### Selection of a crystal with a specified defect formation energy from cadmium vacancies

The search concerned 13 cadmium vacancies. A defect formation energy of 3.290 eV, with a tolerance of 0.100 eV, was to be found, and the candidates were calculated one at a time at the SevenNet-l3i5 level with SevenNet.

Values of maximum shift of a host atom from earlier calculations are collected below for all candidates.

```
candidate   crystal structure                                                                  defect  max. shift of a host atom (Å)
BeCd3Se2S2               P3m1                             Cd vacancy (next to 4 Se), cell of 31 atoms                          0.337
Zn2Cd2TeS3               Pmm2                     Cd vacancy (next to 2 S and 2 Te), cell of 31 atoms                          0.510
Li2CdGe2Sn                R3m                                            Cd vacancy, cell of 23 atoms                          0.195
ZnCdTe2                   R3m                                            Cd vacancy, cell of 27 atoms                          0.374
BaAlCdSi2                P3m1                                            Cd vacancy, cell of 29 atoms                          1.173
ZrHfCd2O6                  R3                              Cd vacancy (site 1 of 2), cell of 29 atoms                          0.259
MgCdS2                   P3m1                                            Cd vacancy, cell of 35 atoms                          0.282
ZnCd6Se3S4                R3m                              Cd vacancy (site 4 of 6), cell of 41 atoms                          0.155
Zn2Cd4PdPt               Pmm2                              Cd vacancy (site 1 of 4), cell of 31 atoms                          0.327
SrCd2As2                P-3m1  Cd vacancy, +1.2% biaxial strain in the (0001) plane, cell of 29 atoms                          0.175
Cd3TeSeS                 P3m1                     Cd vacancy (next to 3 S and 1 Te), cell of 35 atoms                          0.320
Cd3As2               P4_2/nmc                              Cd vacancy (site 2 of 3), cell of 39 atoms                          0.412
MgCdSn2O6                  R3                                            Cd vacancy, cell of 39 atoms                          0.152
```

Earlier results for cadmium vacancies show that those with a larger maximum shift of a host atom mostly have a lower defect formation energy. This is used to guide the choice of candidates.

The first candidate was the Cd vacancy in BeCd3Se2S2, for which a defect formation energy of 2.421 eV was obtained. The value falls short of the target. Accordingly, the Cd vacancy in SrCd2As2, whose maximum shift of a host atom is smaller at 0.175 Å, was calculated next and yielded 1.302 eV. Contrary to the rule of thumb, the result for the Cd vacancy in SrCd2As2 departed from the target. The maximum shift of a host atom alone is thus insufficient as a guide, and the search was continued. Since the last result was too low, a candidate with a smaller maximum shift of a host atom was taken. For the Cd vacancy in MgCdSn2O6 (0.152 Å), 4.283 eV was obtained. Since the last result was too high, a candidate with a larger maximum shift of a host atom was taken. For the Cd vacancy in ZnCd6Se3S4 (0.155 Å), 3.311 eV was obtained. This crystal is therefore the one that was sought, and the search is ended.